The question was at which strain along [1-100] under uniaxial stress the volume per atom of V3Co2NiSi3 (P3m1) reached 13.532 Å³, within 0.007 Å³. We answered it with PBE calculations in the unnamed plane-wave code. The available settings were -0.8, 0, +0.8 and +1.6 %. No others could be used.

A first run at 0 % came out at 13.581 Å³. So far the result was too high. It is known that stretching a crystal usually gives it more volume. That pointed to -0.8 % as the next setting. The run gave 13.531 Å³. That met the tolerance. The search was over after two runs.